**A chosen density of states near the Fermi level sought among crystals that contain boron**

It was to be found which of 10 crystals that contain boron reaches a density of states near the Fermi level of 0.29 states/eV per atom, within 0.01 states/eV per atom. For this, the candidates were calculated one at a time with r2SCAN, using Quantum ESPRESSO. The calculations were done on structures that had previously been relaxed with PBEsol. Below, each candidate is given with its mean atomic mass, which was known in advance.

| candidate | structure | mean atomic mass (u) |
|---|---|---|
| FeNiB2 | Amm2 | 34 |
| BP | rock salt | 21 |
| MnCoB2 | Pmn2_1 | 34 |
| CsB3C5 | Amm2 | 25 |
| ReB2 | P6_3/mmc | 69 |
| TaB2 | P6/mmm | 68 |
| FeWMoB2 | Cmmm | 71 |
| FeB4 | Pnnm | 20 |
| BN | WC type | 12 |
| RuWMoB2 | Cmmm | 80 |

In the search, use was made of earlier results for crystals that contain boron, which show that a higher density of states near the Fermi level is mostly found together with a higher mean atomic mass.

The search was started with CsB3C5, which gave 0.17 states/eV per atom. To bring the result up, FeNiB2 was taken next, as its mean atomic mass of 34 u is higher. It gave 0.29 states/eV per atom. The tolerance is met, so this is the crystal that was being looked for.